**Screening crystals of two elements for a target elastic constant C12**

The task is to find a crystal with an elastic constant C12 of 117.38 GPa among 13 crystals of two elements. A result within 8.00 GPa counts. We run SevenNet-l3i5 in SevenNet, one candidate at a time.

The table below lists the volume per atom for each candidate. These values come from earlier calculations.

```
candidate,structure,volume per atom (Å³)
GdP,rock salt,23.49
MnCu3,Cu3Au type,12.57
Si7Ge5,P3m1,21.68
SrMg,CsCl type,36.79
ZrH2,I4/mmm,9.30
Si5Sn7,P3m1,28.93
AlIr,CsCl type,13.73
GdAs,rock salt,25.57
AlIr7,I4/mmm,14.41
FeNi2,I4/mmm,11.37
Sc3Tl,Cu3Au type,23.16
MnAg,CsCl type,16.45
In2Ni,I4/mcm,18.68
```

For crystals of two elements, past results show a trend. When the volume per atom is larger, the elastic constant C12 is mostly lower. We let this guide the search. First up: GdAs. We get an elastic constant C12 of 27.97 GPa. With the result below the target, the search moved to MnAg, whose volume per atom is smaller at 16.45 Å³, and obtained 124.49 GPa. That is our crystal. In total we made two runs.